**Selecting from crystals that contain aluminium by minimum direct gap**

The search covers 13 crystals that contain aluminium, with a minimum direct gap of 4.327 eV, within 0.200 eV, as the aim. One candidate at a time is calculated with PBEsol in VASP.

The table below lists the volume per atom of every candidate, taken from earlier calculations.

```
candidate    structure  volume per atom (Å³)
NaAlTe2          I-42d                  33.0
YAl3In2N6           Cm                  13.1
AlGa2InP4           Pm                  21.4
AlInCu2Se4       P-3m1                  23.8
Al4InBN6            Cm                  10.4
Al2Ga5InAs8         Cm                  23.4
Al2O3             Cmcm                   8.2
AlBN2           Pca2_1                   7.8
Al2GaInO6        P-6m2                  10.9
LaAl2SbO6        I-42m                  10.6
AlGaHgO4           R3m                  11.4
HgAl2Se4           I-4                  25.4
GaAl3As4         I-42m                  22.9
```

For crystals that contain aluminium, earlier results show that a larger volume per atom mostly goes with a smaller minimum direct gap, and this guides the choice.

First, Al4InBN6 is calculated, giving 2.364 eV.

This result is too low, so a crystal with a smaller volume per atom is taken next: AlBN2, with a volume per atom of 7.8 Å³. It gives 4.314 eV.

With this value inside the tolerance, the search is complete after two runs.